**Which of the crystals that contain zirconium has the wanted density**

Which of these 11 crystals that contain zirconium reaches a density of 6.286 g/cm³, to within 0.200 g/cm³? Candidates were calculated one by one, MACE-MPA-0 in MACE 0.3.16. The mean atomic mass of each candidate is already known:

| candidate | mean atomic mass (u) |
|---|---|
| Zr2HfW3N6 (P3) | 83.04 |
| ZrGe2SnO6 (Fm-3m) | 45.12 |
| NaZr2BiO6 (C2/m) | 51.04 |
| ZrSi3O8 (C222) | 25.29 |
| Zr3Hf3C2N2 (R32) | 86.12 |
| ZrS2 (P4_2/nmc) | 51.78 |
| Ba2Sr2Zr2SnPbO12 (P-4m2) | 57.51 |
| ZrHf2SiO8 (R3m) | 50.36 |
| BaCaZrHfO6 (I-4) | 54.31 |
| CeZr3 (Cu3Au type) | 103.45 |
| ZrZnO3 (I4/mcm) | 40.92 |

For crystals that contain zirconium, previous results show a trend: higher mean atomic mass, mostly higher density. The choice of candidates follows it. First candidate: ZrZnO3, with a density of 5.218 g/cm³. That is below target. Next is NaZr2BiO6, with a higher mean atomic mass of 51.04 u. Result: 4.762 g/cm³. For NaZr2BiO6 the value moved away from the target. The tendency with mean atomic mass does not hold here. Since the value is too low, a higher mean atomic mass is needed. Ba2Sr2Zr2SnPbO12, with 57.51 u, gives 6.303 g/cm³. This crystal meets the target within the tolerance. Total: three runs.